The share of S replaced by Se at which CuInS2 (P-4m2) attains a given reflectance at 589 nm

Which share of S replaced by Se brings the reflectance at 589 nm of CuInS2 (P-4m2) to 26.3 %, within 0.2 %, was established by successive r2SCAN (shifted to the HSE06 gap) calculations with VASP. Calculations are available only at 0, 12.5, 62.5 and 87.5 %, so the search is confined to these settings.

The first calculation, at 0 %, gives 22.6 %. With the first run placed at one end of the range of settings and its result too low, the remaining candidates all lay on one side, and the following run, at 12.5 %, gave 23.4 %. The straight line connecting the two latest results crosses the target at about 58 %, and the nearest available choice, 62.5 %, gives 26.4 %. This is close enough to the target of 26.3 %, and the search ended after three runs.